Here there are 11 crystals that contain arsenic, and the goal is the one whose mean nearest-neighbour distance comes to 2.39 Å, within 0.03 Å. Each candidate is calculated separately with r2SCAN+D3(BJ), using VASP.

To guide the choice, this is the mean atomic mass of every candidate, already known:

```
candidate          mean atomic mass (u)
TaAsI (P-6m2)                    127.59
MgGeAs2 (R-3m)                    61.69
Ga4SbAs3 (P-43m)                  78.18
AlIn3As4 (R3m)                    83.89
B4AsN3 (P-6m2)                    20.02
MgSiAs2 (I-42d)                   50.56
Al4As3P (P-43m)                   45.46
InAs (wurtzite)                   94.87
AlB7As8 (Fmm2)                    43.88
RbCd2AsSe (I-4m2)                 92.84
AlGaSbAs (P3m1)                   73.35
```

What guides the choice is a trend in earlier results for crystals that contain arsenic: where the mean atomic mass is higher, the mean nearest-neighbour distance is mostly larger too.

1. Beginning with AlB7As8, we get a mean nearest-neighbour distance of 1.98 Å.
2. We're below the target, so we pick Ga4SbAs3, whose mean atomic mass of 78.18 u is higher. That gives 2.48 Å.
3. Following a straight line through the last two results lands at a mean atomic mass near 72.01 u. AlGaSbAs, at 73.35 u, is the nearest remaining match, and it gives 2.50 Å.
4. For AlGaSbAs the rule of thumb fails, and the result drifts away from the target. So the mean atomic mass isn't everything, and we carry on. We're above the target, so we pick MgGeAs2, whose mean atomic mass of 61.69 u is lower. That gives 2.66 Å.
5. Contrary to the rule of thumb, MgGeAs2 ends up further from the target. Clearly more than the mean atomic mass matters, but the search continues. We're above the target, so we pick Al4As3P, whose mean atomic mass of 45.46 u is lower. That gives 2.40 Å.

This is the one we wanted, and the search ends after five runs.